**Finding the biaxial strain in the (001) plane that gives Cs2NiO2 (I4/mmm) a chosen density**

Our task is to find the biaxial strain in the (001) plane for which the density of Cs2NiO2 (I4/mmm) comes to 4.593 g/cm³, allowing a deviation of 0.008 g/cm³. The calculations are done with SevenNet-l3i5+D3(BJ) in SevenNet. Runs were not possible at arbitrary settings. We could use -2.4, -1.6, -0.8 and 0 % and no others.

To start, we try 0 %, which gives 4.483 g/cm³.
The result so far is too low. Since stretching a crystal usually lowers its density, the next setting should lie on the side that corrects this, so we ran -1.6 %, which gave 4.590 g/cm³.
At -1.6 % we get 4.590 g/cm³, close enough to 4.593 g/cm³, so the search ends after two runs.